Finding the thickness of a hydrogen-capped film with (100) faces that gives SiGe (Pmma) a target minimum direct gap

The task is to find the thickness of a hydrogen-capped film with (100) faces that puts the minimum direct gap of SiGe (Pmma) at 1.74 eV, with a tolerance of 0.06 eV. We calculate with HSE06@PBE, using GPAW. The geometries come from an earlier relaxation with PBE, not from the method used for the values. The available settings are 4, 5.9, 7.9 and 9.9 Å. There are no runs at any other setting.

We start at 4 Å. That gives 2.85 eV. We started at one end of the settings and landed too high. So the search continues on the only side left, with 5.9 Å, giving 2.19 eV.

Closer, but not there yet. Further in the same direction, at 9.9 Å, we get 1.74 eV. That meets the target of 1.74 eV within the tolerance, which ends the search.